Calculations with PBE, done in CP2K 2026.2, are used to find the pressure at which the Fermi velocity of Ru (hcp) comes to 6.819 ×10⁵ m/s, within a tolerance of 0.020 ×10⁵ m/s. For reference, the available settings are 0, 4, 8, 12 and 16 GPa, and no others.

We begin at 0 GPa, which gives 6.721 ×10⁵ m/s.

Since the first run already used the outermost setting and fell short, only one side of the range is left to try. With 8 GPa, the value comes out at 6.935 ×10⁵ m/s.

A linear estimate from the last two runs puts the target near 3.7 GPa. The closest setting that can be used is 4 GPa, and it gives 6.830 ×10⁵ m/s.

This lies within the tolerance, so the search ends after three runs.

The following table gathers these runs in the sequence in which they were performed.

```
pressure (GPa)  mean Fermi velocity (×10⁵ m/s)
0                                        6.721
8                                        6.935
4                                        6.830
```